Calculations with PET-MAD-S 1.6 in UPET were used to determine at which biaxial strain in the (001) plane the volume per atom of GaIn3P4 (Pmm2) came to 24.91 Å³, within 0.05 Å³. Only the settings -1.5, 0, +1.5 and +3 % were available for the runs.

Starting at 0 %, the first result was 24.25 Å³.

The result up to this point had been too low. As stretching a crystal usually gives it more volume, +3 % lay on the side that should correct this, and it gave 24.89 Å³.

The result lay within the tolerance of the target, so the search for 24.91 Å³ was complete after two runs.